## Locating a target density of states near the Fermi level within films that contain yttrium

Objective: identify which of 12 films that contain yttrium has a density of states near the Fermi level of 0.94 states/eV per atom, within 0.04 states/eV per atom. The density of states near the Fermi level is calculated for one candidate at a time with PBE in VASP. Values of mean nearest-neighbour distance for all candidates are available from earlier calculations and are given in the table.

| candidate | crystal structure | film | mean nearest-neighbour distance (Å) |
|---|---|---|---|
| YScP2(001) | – | 11 Å, Y at the surface | 2.655 |
| Y2C(11-20) | – | 7 Å, Y at the surface | 2.294 |
| YFeAsS(100) | P4/nmm | 8.9 Å | 2.471 |
| YMgTl(10-10) | P-62m | 13.1 Å | 3.026 |
| LaYSb2(11-20) | R-3m | 6.8 Å | 3.096 |
| LaY2Te3(001) | – | 10 Å, Y at the surface | 3.076 |
| LiYAlSi2(100) | Imm2 | 4.0 Å | 2.564 |
| YMg(110) | CsCl type | 10.8 Å | 3.248 |
| Ca2LaY(0001) | – | 9 Å, Ca at the surface | 3.546 |
| LuY(0001) | – | 11 Å, Y at the surface | 3.428 |
| YTiSi(100) | P4/nmm | 10.1 Å | 2.739 |
| CaYSi4(11-20) | – | 8 Å, Y at the surface | 2.608 |

The choice is guided by earlier results for films that contain yttrium: in these, the density of states near the Fermi level is mostly higher where the mean nearest-neighbour distance is larger.

Candidate 1: Y2C(11-20). Calculated density of states near the Fermi level: 0.89 states/eV per atom. Below target. Selecting a larger mean nearest-neighbour distance: YFeAsS(100), mean nearest-neighbour distance 2.471 Å, result 0.44 states/eV per atom. Contrary to the guiding assumption, YFeAsS(100) gives a value further from the target. Mean nearest-neighbour distance alone does not account for the result. Further candidates are calculated. To raise the result, YTiSi(100) is chosen, whose mean nearest-neighbour distance is larger (2.739 Å). Its value is 0.93 states/eV per atom. YTiSi(100) meets the target with 0.93 states/eV per atom. The search required three runs.